Target: a band gap of 2.59 eV for PbO (single layer), with a tolerance of 0.02 eV. We vary the biaxial strain in its plane and calculate each case with PBEsol in VASP. Only 0, +0.5, +1 and +1.5 % are possible settings for a run here.

The first run, at 0 %, gives 2.64 eV. The first run used an end of the available range and gave a value above the target. Only settings on one side remain, so +1 % is run next. It gives 2.49 eV. From the last two runs, a straight line gives about +0.33 %. Closest available is +0.5 %, which gives 2.56 eV. The two neighbouring settings 0 % and +0.5 % give results on either side of 2.59 eV, and both are outside the tolerance. +0.5 % is the nearer of the two, with 2.56 eV. If we connect the two results with a straight line, it meets 2.59 eV at about +0.31 %.